The task: find the number of layers at which NbS2 (CdI2 type) has a work function of 5.529 eV, to within 0.005 eV. Each run is an optB88-vdW calculation in VASP 6.6.1. The crystal structures were relaxed beforehand with another method, PBE+D3(BJ). The choice is limited to 1, 2, 3 and 5 layers, the only settings at which runs can be made.

We start at 3 layers and get 5.627 eV. This is above the target, but one point does not give a direction. A second run at 2 layers gives 5.622 eV. That step went the right way but not far enough, so we go on to 1 layer. It gives 5.529 eV. That is close enough to 5.529 eV, so we stop.